We ask which of 8 crystals of space group P4/mmm that contain copper has a mean nearest-neighbour distance of 2.57 Å, within 0.02 Å, and calculate the mean nearest-neighbour distance one candidate at a time with PET-OMat-S in UPET. The known mean atomic mass of all candidates appears in the table below.

```
candidate   mean atomic mass (u)
CsCu4S3                       60
La2CuAu                      135
Ca3FeCu2O6                    33
NaCu4S3                       47
InCu                          89
Ti3AlCu2                      50
Al5FeCu4                      44
NiCu2Ru                       72
```

Earlier results for crystals of space group P4/mmm that contain copper show that those with a higher mean atomic mass mostly have a larger mean nearest-neighbour distance. This guides the choice of candidates.

NaCu4S3 comes first and gives 2.44 Å.

Too low. The next candidate, CsCu4S3, has a higher mean atomic mass (60 u) and yields 2.49 Å.

A linear estimate from the last two results suggests a mean atomic mass of about 81 u. Among those left, InCu is nearest, at 89 u. Its result is 2.87 Å.

From a linear estimate, the target lies at a mean atomic mass of about 66 u. Among the candidates left, NiCu2Ru is closest with 72 u, giving 2.54 Å.

After four runs, the search ends without a match. The results so far and the search rule place the mean atomic mass of the wanted crystal between 72 u and 89 u, yet none of the untried candidates falls in that range. The closest result belongs to NiCu2Ru, at 2.54 Å.